The aim is to find, among 14 crystals that contain hydrogen, a crystal whose density is 7.1 g/cm³ within 0.2 g/cm³. Each candidate is calculated in turn with PBEsol in GPAW. The known mean atomic masses of the candidates are listed below.

\begin{tabular}{lr}
\hline
candidate & mean atomic mass (u) \\
\hline
ZrHgH6 (R-3m) & 37.2 \\
GaBiTe2H2 (Pmm2) & 89.3 \\
Ag6HS2Cl (C2) & 74.8 \\
BaLiH3 (cubic perovskite) & 29.5 \\
CuPb2H4Br2O4 (P4mm) & 54.3 \\
GaH2F (P4/mmm) & 22.7 \\
TiCdH3F3 (Pmmm) & 27.5 \\
CaH2 (rutile) & 14.0 \\
YGaH2Se2 (Pmm2) & 53.1 \\
LiAg3Pt2H4 (C2) & 72.5 \\
Ag2HCl (R-3m) & 63.0 \\
Ca2HgH6 (I4/mmm) & 31.9 \\
MgH2 (Pa-3) & 8.8 \\
Li4BiH4 (I4/m) & 26.8 \\
\hline
\end{tabular}

For crystals that contain hydrogen, earlier results show that the density is mostly higher when the mean atomic mass is higher, so the next candidate is chosen with that in mind. The first calculation, for Li4BiH4, gives 4.1 g/cm³. Since the value is too low, CuPb2H4Br2O4 follows, with its higher mean atomic mass of 54.3 u. The result is 5.9 g/cm³. The last two results, joined by a straight line, suggest a mean atomic mass of about 72.6 u. Among the remaining crystals, LiAg3Pt2H4 at 72.5 u is closest. It gives 10.8 g/cm³. By a straight line through the last two results, the target lies at a mean atomic mass of roughly 58.8 u. Next is Ag2HCl (63.0 u), with a result of 7.2 g/cm³. This crystal is the one that was looked for, so the search ends here.